The minimum direct gap of Pb3AsPO8 (R3m) was to be brought to 3.338 eV, within 0.007 eV, by choosing the pressure. Each run used LDA in VASP 6.6.1. Runs were possible only at 0, 2, 4 and 8 GPa.

Run 1 was made at 2 GPa and gave 3.236 eV. Since the result was too low and the direction was not yet known, a run at 4 GPa was added. It returned 3.276 eV.

The last two results, joined by a straight line, pointed to about 7.1 GPa. The nearest setting was 8 GPa, which gave 3.338 eV. The tolerance was met at this point, and the search for 3.338 eV was complete.

For reference, each run is listed below in order of execution.

| pressure (GPa) | minimum direct gap (eV) |
|---|---|
| 2 | 3.236 |
| 4 | 3.276 |
| 8 | 3.338 |